Finding the pressure that gives Al2GaP2N (P3m1) a set minimum direct gap

We calculate the minimum direct gap of Al2GaP2N (P3m1) with r2SCAN0 in VASP at several values of the pressure until it equals 1.206 eV within 0.005 eV. The crystal structures were relaxed beforehand with PBE. Only the settings 0, 1.5, 3 and 4.5 GPa are available for runs.

A first run at 0 GPa yields 1.095 eV. With the extreme setting the value is too low, which leaves settings on one side only. 3 GPa comes next and gives 1.173 eV. The last two runs, joined by a straight line, point to about 4.3 GPa. At 4.5 GPa, the closest available, the result is 1.203 eV. This matches 1.206 eV within the tolerance. The search ends after three runs.